For TiO2 (I4_1/amd), I searched for the thickness of a film with (101) faces that brings the minimum direct gap to 5.313 eV ± 0.030 eV. All runs used HSE12s in the unnamed plane-wave code. All structures used here had first been relaxed with HSE06. The available settings are limited to 3.5, 7, 10.5 and 14 Å, and I have no runs at any other value.

I began with a run at 14 Å, which gave 4.845 eV.
Because the first result was too low at the extreme setting, only one side of the range is left to search. I took 7 Å next and obtained 5.307 eV.
The result lies within the tolerance of the target, so no further runs are needed.